The target is a density of 6.150 g/cm³ for YAlGaInO6 (R3), with a tolerance of 0.005 g/cm³. The setting varied is biaxial strain in the (0001) plane, and each point is calculated with r2SCAN+D3(BJ)-ATM in the unnamed plane-wave code. No settings other than -0.5, 0, +0.5 and +1 % can be run.

The first run, at 0 %, gives 6.221 g/cm³. The current value is too high. It is known that stretching a crystal usually lowers its density. Accordingly, +1 % comes next and yields 6.148 g/cm³.

This is within the tolerance, so the search ends after two runs. Interpolation between the runs puts the exact value of 6.150 g/cm³ at about +0.973 %.